The biaxial strain in the (0001) plane that brings the density of Mg2ZnO3 (P-3m1) to 4.78 g/cm³ ± 0.01 g/cm³ is sought, using LDA in GPAW. Only the following settings are available for runs: 0, +1, +2 and +3 %.

The search begins at +3 %, with a result of 4.71 g/cm³. The value is too low. Since stretching a crystal usually lowers its density, the next run uses +1 %, which gives 4.85 g/cm³. From a straight line through the last two points, the target lies near +2.0 %. At +2 %, the nearest setting, the result is 4.78 g/cm³. With this result inside the tolerance, the search ends. It took three runs.